The aim is to find, among 13 single layers that contain bromine, one with an electron affinity of 5.07 eV within 0.08 eV. Candidates are calculated one at a time with HSE06 in VASP. The structures used were those relaxed previously with PBE, a separate method.

The table below lists the band gap for each candidate, taken from earlier calculations.

| candidate | band gap (eV) |
|---|---|
| ZnSnBr6 | 3.0 |
| ZnCdBr4 | 4.5 |
| VBiBr6 | 2.3 |
| CaCdBr4 | 4.6 |
| NbIBrO | 2.0 |
| SrCdBr4 | 4.4 |
| GdYBr6 | 5.4 |
| GeBrN | 2.6 |
| MgCdBr4 | 4.6 |
| AuBr | 3.2 |
| PbBr2 | 3.6 |
| BiSbBr6 | 3.3 |
| CrBr3 | 3.0 |

Among single layers that contain bromine, a larger band gap has in earlier results mostly gone with a smaller electron affinity. The search makes use of this.

The search begins with GdYBr6. Its electron affinity is calculated as 3.07 eV.

The value lies below the target. The next candidate has a smaller band gap: VBiBr6, at 2.3 eV, which gives 5.12 eV.

This crystal fulfils the requirement. No further candidates are examined.